The search covers 8 crystals of space group P-4m2 that contain oxygen. Target: an elastic constant C11 of 277.4 GPa, tolerance 9.0 GPa. Each candidate is calculated separately with MACE-MPA-0 in MACE 0.3.16.

Known volumes per atom of the candidates, from earlier calculations, are as follows.

| candidate | volume per atom (Å³) |
|---|---|
| Mg3CdO4 | 13.26 |
| HfMo2SnO8 | 10.95 |
| ZrNbO4 | 11.31 |
| Zn3CdO4 | 13.45 |
| MgCuO2 | 10.83 |
| Zn3CdTe2O2 | 20.50 |
| HfGeO4 | 10.78 |
| Cs2K3AgTeO2 | 35.09 |

Guide for crystals of space group P-4m2 that contain oxygen: a larger volume per atom mostly means a lower elastic constant C11, according to earlier results.

1. First run: Cs2K3AgTeO2, giving 34.8 GPa.
2. The last value is too low. Moving to a smaller volume per atom, the next candidate is Zn3CdTe2O2, with 20.50 Å³. It gives 88.6 GPa.
3. To raise the value, a crystal with a smaller volume per atom is taken: HfGeO4, at 10.78 Å³. Its result is 271.6 GPa.

This crystal satisfies the requirement, so no further candidates are checked. Total: three runs.